Calculations with SevenNet-l3i5 in SevenNet were used to find the biaxial strain in the (0001) plane giving TiSe (NiAs type) an in-plane stress of 2.64 GPa, within 0.40 GPa. No runs were possible between or beyond the listed settings, which were -2.4, -1.2, +1.2 and +2.4 %.

The first run, at +1.2 %, gave 1.64 GPa. Because more stretching needs more tensile stress and the value so far was too low, the setting +2.4 % was tried next. It gave 2.75 GPa. The value lay within the tolerance, which ended the search.